The task: find one of 12 crystals that contain magnesium whose band gap is 4.1 eV, within 0.1 eV. We calculate candidates one by one with r2SCAN+D4 in the unnamed code. Here is the volume per atom of each candidate, as known from earlier calculations.

```
candidate	volume per atom (Å³)
CaMg5N4 (C2)	12.80
Mg2AlInO5 (P6_3/mmc)	11.24
MgCdTe2 (Pmc2_1)	34.12
MgZnO2 (R-3m)	9.43
SrMg2O3 (Immm)	12.12
MgS (NiAs type)	17.49
MgSiO3 (Cmcm)	8.06
MgCdHg3S5 (Imm2)	24.90
MgZnCd2S4 (Pm)	22.95
CaMg2As2 (P-3m1)	23.06
MgCu2SiS4 (Pmn2_1)	18.41
Mg2Cd3Te5 (I-4m2)	34.23
```

We draw on earlier results for crystals that contain magnesium. In these, a larger volume per atom mostly means a smaller band gap. That steers the choice.

First we calculate MgSiO3. We get 6.1 eV.

This is too high. So we pick a crystal with a larger volume per atom: MgZnCd2S4, with 22.95 Å³. It gives 2.3 eV.

Fit a straight line to the last two results. The target sits at a volume per atom of about 15.90 Å³. MgS, with 17.49 Å³, is the best match left and yields 4.1 eV.

That matches the target of 4.1 eV, and we stop here after three runs.